Target for this search: a volume per atom of 10.02 Å³ for TiNbN2 (P4/mmm), within 0.01 Å³, set by choosing the strain along [001] under uniaxial stress. The runs are done with PBEsol in Quantum ESPRESSO 7.5. We can run the calculations at -1.6, -0.8, 0, +0.8 and +1.6 %, and at no other settings.

The search begins at 0 %, which gives 9.95 Å³. The value so far is too low. Because stretching a crystal usually gives it more volume, the next run uses +1.6 %, which gives 10.05 Å³.

Following a linear estimate from the last two results, the target lies near +1.12 %, so the next run is at +0.8 %. It gives 10.00 Å³. The search ends without a setting that meets the tolerance. Results for the neighbouring settings +0.8 % and +1.6 % bracket 10.02 Å³, yet both miss it. Closest is +0.8 %, with 10.00 Å³, and linear interpolation places the target near +1.12 %.